At which strain along [100] under uniaxial stress does Pd2Pt (I4/mmm) have a volume per atom of 14.654 Å³? Tolerance 0.007 Å³. Runs use EAM in LAMMPS. The available settings are -2, -1, 0, +1 and +2 %. Nothing in between can be run.

Started at 0 %. Result: 14.683 Å³. −1 % is next, because stretching a crystal usually gives it more volume and the value so far is too high. It gives 14.651 Å³.

This meets the target of 14.654 Å³. Done after two runs. Interpolation puts exactly 14.654 Å³ at roughly −0.91 %.